At which strain along [010] under uniaxial stress does the density of HfTiN (Cmmm) come to 9.89 g/cm³, within 0.01 g/cm³? We answer this with PET-OMAD-S calculations in UPET. At present, runs can be done only at -3, -2, -1 and 0 %.

The first result, at 0 %, is 9.83 g/cm³. The value so far is too low. Since stretching a crystal usually lowers its density, the next run used −2 %, which gave 9.93 g/cm³.

A straight line through the last two results meets the target at about −1.2 %, so we run at the nearest available setting, −1 %, and get 9.88 g/cm³. The result meets the target of 9.89 g/cm³ within tolerance, and the search is complete.